Here the question is which of 10 films that contain palladium reaches a work function of 4.5 eV, give or take 0.1 eV. The work function is computed for one candidate at a time, with r2SCAN in VASP 6.6.1. The table below gives the mean nearest-neighbour distance for each candidate, taken from earlier calculations.

```json
[
  {"candidate": "Lu2Pd2Pb(100)", "crystal structure": "P4/mbm", "film": "3.8 Å", "mean nearest-neighbour distance (Å)": 2.830},
  {"candidate": "LiMgPdSn(110)", "crystal structure": "F-43m", "film": "6.8 Å", "mean nearest-neighbour distance (Å)": 2.711},
  {"candidate": "LaPd2Sb2(100)", "crystal structure": "P4/nmm", "film": "9.3 Å", "mean nearest-neighbour distance (Å)": 2.732},
  {"candidate": "InPd2(100)", "crystal structure": "Pnma", "film": "8.4 Å", "mean nearest-neighbour distance (Å)": 2.700},
  {"candidate": "Pd8Mo(110)", "crystal structure": "I4/mmm", "film": "17.4 Å", "mean nearest-neighbour distance (Å)": 2.692},
  {"candidate": "Al2Pd(311)", "crystal structure": "antifluorite", "film": "5.3 Å", "mean nearest-neighbour distance (Å)": 2.476},
  {"candidate": "Lu2InPd2(100)", "crystal structure": "P4/mbm", "film": "3.8 Å", "mean nearest-neighbour distance (Å)": 2.728},
  {"candidate": "LiPd2Ge(110)", "crystal structure": "Heusler", "film": "10.6 Å", "mean nearest-neighbour distance (Å)": 2.557},
  {"candidate": "CoNiPdSi6(100)", "crystal structure": "Imm2", "film": "7.7 Å", "mean nearest-neighbour distance (Å)": 2.328},
  {"candidate": "PdTeSe(11-20)", "crystal structure": "P3m1", "film": "5.9 Å", "mean nearest-neighbour distance (Å)": 2.534}
]
```

Among films that contain palladium, a larger mean nearest-neighbour distance has mostly gone with a smaller work function in earlier results. This guides which candidate to try next. The first candidate is LiPd2Ge(110), and its work function comes out as 4.2 eV. Because the last result is too low, the next choice is Al2Pd(311), a crystal with a smaller mean nearest-neighbour distance (2.476 Å). It gives 4.5 eV. That is within the tolerance, so the search ends with this crystal.